Finding the biaxial strain in the (0001) plane that gives Ba3Sc2HfO9 (P-3m1) a chosen mean nearest-neighbour distance

We look for the biaxial strain in the (0001) plane that brings the mean nearest-neighbour distance of Ba3Sc2HfO9 (P-3m1) to 2.2393 Å, allowing a tolerance of 0.0006 Å. The calculations use vdW-DF-cx in SIESTA. Calculations are available only at -1, -0.5, 0, +0.5 and +1 %, so the answer has to be one of these settings.

The search opens with a run at +0.5 %, which gives 2.2493 Å.

With the value too high, the relevant fact is that stretching a crystal usually moves its atoms apart. Accordingly the next run uses -0.5 %, giving 2.2436 Å.

The linear estimate from the last two runs is about -1.25 %. The nearest setting we can use is -1 %, giving 2.2390 Å.

This lies within the tolerance, so 2.2393 Å counts as reached after three runs in total.